Sought: which of 10 crystals of three elements has a maximum zone-centre phonon frequency without LO shift of 123 cm⁻¹, within 30 cm⁻¹. The maximum zone-centre phonon frequency without LO shift is calculated with PBEsol in GPAW 26.7.0, one candidate at a time.

Known bulk modulus of the candidates, from previous calculations:

<table>
<tr><th>candidate</th><th>bulk modulus (GPa)</th></tr>
<tr><td>Hg6TeS5 (P31m)</td><td>56</td></tr>
<tr><td>ZnGeN2 (R3m)</td><td>166</td></tr>
<tr><td>Pb4TeSe3 (Pm-3m)</td><td>52</td></tr>
<tr><td>TiTaMo (P3m1)</td><td>193</td></tr>
<tr><td>NbSiP (P4/nmm)</td><td>184</td></tr>
<tr><td>KTlI2 (P-3m1)</td><td>15</td></tr>
<tr><td>AlNiCu (P3m1)</td><td>151</td></tr>
<tr><td>KNaSe (P4/nmm)</td><td>21</td></tr>
<tr><td>Ti3TaC4 (Pm-3m)</td><td>292</td></tr>
<tr><td>MgSiN2 (I-42d)</td><td>179</td></tr>
</table>

Earlier results for crystals of three elements show that those with a higher bulk modulus mostly have a higher maximum zone-centre phonon frequency without LO shift. This was used to guide the choice. For Ti3TaC4, taken first, the maximum zone-centre phonon frequency without LO shift is 658 cm⁻¹. Too high. Next comes AlNiCu, whose bulk modulus is lower (151 GPa). Result: 347 cm⁻¹. A straight line through the last two results puts the target at a bulk modulus of about 49 GPa. Of those left, Pb4TeSe3 comes nearest (52 GPa) and gives 105 cm⁻¹. This crystal matches the target, so the search is stopped. Total: three runs.